Calculations with PBEsol+D3, carried out in SIESTA 5.4.2, were used to determine the share of As replaced by P at which the density of AlAs (zinc blende) equals 2.353 g/cm³ within 0.070 g/cm³. Calculations are available only at the following settings: 0, 25, 50, 75 and 100 %.

Starting at 25 %, the value obtained is 3.384 g/cm³. Being too high, the result calls for a second run. With no direction known from one run, 0 % is chosen, giving 3.684 g/cm³. The change went in the wrong direction. The search therefore turns to 50 %, which gives 3.063 g/cm³.

Moving further in the same direction, the next run is made at 100 %. It gives 2.352 g/cm³. As the result falls within the tolerance, the search is complete. For reference, interpolation between the runs gives about 99.9 % for exactly 2.353 g/cm³.